# Search across crystals of space group F-43m for a given density of states near the Fermi level

Among 10 crystals of space group F-43m, we look for one whose density of states near the Fermi level lies within 0.02 states/eV per atom of 0.73 states/eV per atom. The calculations use Elk at the PBE level, one candidate at a time. These calculations start from structures that had already been relaxed with PBEsol. The candidates, with their known values of mean atomic mass, are as follows.

| candidate | mean atomic mass (u) |
|---|---|
| TiGaAgPd | 83.0 |
| Li2GaPt | 69.7 |
| LaYMgOs | 110.6 |
| TiInAgPd | 94.2 |
| Na2HgSn | 91.3 |
| Li2AlPd | 36.8 |
| TaIrWMo | 163.2 |
| Li2InRh | 57.9 |
| Li2GaPd | 47.5 |
| TiAlAgPd | 72.3 |

The choice of candidate is guided by earlier results for crystals of space group F-43m: in these, the mean atomic mass and density of states near the Fermi level mostly rise together, so a higher mean atomic mass points to a higher density of states near the Fermi level. We begin with Li2InRh, which gives 0.35 states/eV per atom. Too low. The next choice is LaYMgOs, whose mean atomic mass of 110.6 u is higher, and it yields 0.72 states/eV per atom. That matches the target within the tolerance, and the search stops.